## Looking through crystals of space group P2/m for a given shear modulus

Among 9 crystals of space group P2/m, I searched for one with a shear modulus of 141 GPa, within 4 GPa. The calculations used PET-OMAD-S in UPET, one candidate per run.

Earlier calculations give the formation energy of each candidate. Here they are:

| candidate | formation energy (eV/atom) |
|---|---|
| Zn3Pt4Si3 | −0.55 |
| Ag3RhSn4 | −0.11 |
| NbMo3 | −0.06 |
| ScTaMo2 | 0.09 |
| Li2YSbTe2Se2 | −0.98 |
| Ag3AuSn4 | −0.05 |
| Sc2AlGaN4 | −1.39 |
| YSc2N3 | −1.96 |
| Y2ScAlN4 | −1.64 |

I went by a trend seen in earlier results for crystals of space group P2/m. Those with a higher formation energy mostly have a lower shear modulus. Zn3Pt4Si3 came first. Its shear modulus is 50 GPa. This falls short. YSc2N3 has a lower formation energy, −1.96 eV/atom, so I tried it next. It gives 143 GPa. So this is the crystal that meets 141 GPa.